Here the goal is a mean nearest-neighbour distance of 2.807 Å for PbIF (single layer), within 0.001 Å, and the setting to vary is biaxial strain in its plane. All runs use PBEsol in VASP. Runs were only possible at -1.5, -0.75, 0, +0.75 and +1.5 %, so the answer is limited to those points.

First try: +0.75 %, which gives 2.809 Å.

Given that stretching a crystal usually moves its atoms apart and that the result is too high, 0 % is next. That run returned 2.803 Å.

The search ends without a match. Results for 0 % and +0.75 % bracket 2.807 Å, yet both miss the tolerance. Of the two, +0.75 % is closer (2.809 Å). A linear estimate puts the target at about +0.50 %.